Which of these 12 crystals that contain phosphorus has a minimum direct gap of 1.577 eV, give or take 0.050 eV? One candidate at a time, B3PW91 calculations in PySCF answer that. For the structures themselves, a prior relaxation with PBEsol was used.

Each candidate's mean atomic mass is already available and listed here.

| candidate | structure | mean atomic mass (u) |
|---|---|---|
| AlInAsP | R3m | 61.9 |
| AlInAsP | Cc | 61.9 |
| Al4As3P | Amm2 | 45.5 |
| GaBP2 | P-4m2 | 35.6 |
| In4As3P | P-43m | 89.4 |
| B2PN | P3m1 | 16.7 |
| InP | wurtzite | 72.9 |
| CdSnP2 | I-42d | 73.3 |
| GaInP2 | P3m1 | 61.6 |
| Al3AsP2 | I-4m2 | 36.3 |
| GaIn2AsP2 | Imm2 | 72.7 |
| Ga4As3P | Amm2 | 66.8 |

Among crystals that contain phosphorus, a higher mean atomic mass mostly goes with a smaller minimum direct gap, at least in earlier results. That is a useful guide here.

1. A first run on Ga4As3P yields 1.913 eV.
2. With the last result too high, CdSnP2 follows (mean atomic mass 73.3 u, which is higher), and it gives 1.547 eV.

With that, the search is over, since this crystal meets the target within tolerance.